We want to find the share of Nb replaced by W at which NbO (Pm-3m) has a distance to the site's neighbours of 2.0704 Å, with a tolerance of 0.0010 Å. To do this, we run r2SCAN calculations in the unnamed code at several settings. The calculations can only be run at the following settings: 0, 4.17, 8.33 and 16.67 %.

Our first calculation is at 0 %. The result is 2.1090 Å. With the starting setting at one extreme and its result too high, the remaining options all lay in one direction. Following that direction, 8.33 % was run next and gave 2.0733 Å.

We moved in the right direction but stopped short of the target. Going on to 16.67 % gives 2.0669 Å. The search ends without a setting that meets the target. The target of 2.0704 Å lies between the results for 8.33 % and 16.67 %, which are neighbouring settings, but neither result is within the tolerance. The closer of the two is 8.33 %, with 2.0733 Å. A straight line between the two results reaches the target at about 12.1 %.